## Selecting from films that contain silver a crystal with a required work function

The question in this section is which of 14 films that contain silver has a work function of 5.72 eV, to within 0.10 eV. The work function was calculated one candidate at a time with PBEsol in the unnamed code. For each of the candidates, the mean nearest-neighbour distance is known from previous calculations. These values are given below.

```
candidate           crystal structure                     film  mean nearest-neighbour distance (Å)
Li6ZnAg(10-10)                   R-3m                    6.5 Å                               2.6583
AgSnBi(11-20)                    R-3m                    6.7 Å                               2.7945
CuAg2Sn(100)                   Pmn2_1                    9.2 Å                               2.7642
AgSbSe(010)                      Pnma                   10.7 Å                               2.5629
Cu2Ag2PdSn(001)                     –  13 Å, Pd at the surface                               2.6587
Zn2Cu2AgPdPt2(110)                  –   9 Å, Pd at the surface                               2.5905
Al2Co3Ag(001)                       –  12 Å, Ag at the surface                               2.4436
Sc5NiAg4(110)                  P4/mmm                    6.9 Å                               2.7658
Ag2O3(110)                       Fdd2                    4.0 Å                               1.9764
Rb2AgPdF6(100)                 I4/mmm                    6.1 Å                               2.1706
NaCr2Ag3O4(10-10)                   –  10 Å, Na at the surface                               2.0326
Ni3Cu4Ag2(010)                      –  11 Å, Ag at the surface                               2.4531
Ag8Au(110)                          –  12 Å, Ag at the surface                               2.8452
AlAgO2(10-10)                    R-3m                    5.8 Å                               1.8898
```

Previous results indicate that, for films that contain silver, those with a larger mean nearest-neighbour distance tend to have a smaller work function. I used this to select the candidates.

1. I began with Li6ZnAg(10-10), which gives 2.90 eV.
2. The value is below the target, so the next candidate has a smaller mean nearest-neighbour distance. This is AlAgO2(10-10) (1.8898 Å), which gives 5.69 eV.

As this falls within the tolerance, this crystal is the one sought, and no further crystals were examined.